**A worked search: matching a target transverse speed of sound among crystals that contain cadmium**

Using LDA in CP2K, we calculate the transverse speed of sound of one candidate at a time, looking among 15 crystals that contain cadmium for one that gives 2.192 km/s within 0.020 km/s. Here is the mean atomic mass of each candidate, known before the search begins.

```
candidate           mean atomic mass (u)
Cs2CdS2O6 (R-3m)                      49
Cd2HgS3 (P3m1)                        87
CdTe (wurtzite)                      120
Cd3SeS2 (I-4m2)                       80
CdPbSeS (R3m)                        108
Ca2CdSb (Amm2)                        79
ZnCd2HgSe4 (Cm)                      101
CaCd (CsCl type)                      76
CdHgS2 (P-4m2)                        94
GaCd2AgS4 (I-42m)                     66
CdSe (wurtzite)                       96
GaCd2AgSe4 (I-42m)                    90
Cd2HgTe2S (Imm2)                     119
ZnCd2Se3 (Imm2)                       88
Zn2CdSe3 (P3m1)                       80
```

For crystals that contain cadmium, earlier results suggest that a higher mean atomic mass usually goes with a lower transverse speed of sound. This helps us decide which candidate to try.

Our first calculation is for CdTe, with a result of 1.579 km/s. To bring the value up toward the target, we try CaCd, with a lower mean atomic mass of 76 u. The result is 2.066 km/s. A linear estimate from the last two results suggests a mean atomic mass of about 65 u. Among the crystals still left, GaCd2AgS4 is nearest, at 66 u. Its result is 2.037 km/s. With GaCd2AgS4, the search moved away from the target despite the rule of thumb. The mean atomic mass does not decide everything, and we continue. We are below the target, so we go to Cs2CdS2O6, whose mean atomic mass of 49 u is lower. This gives 2.187 km/s. This crystal matches the target closely enough, and the search is complete.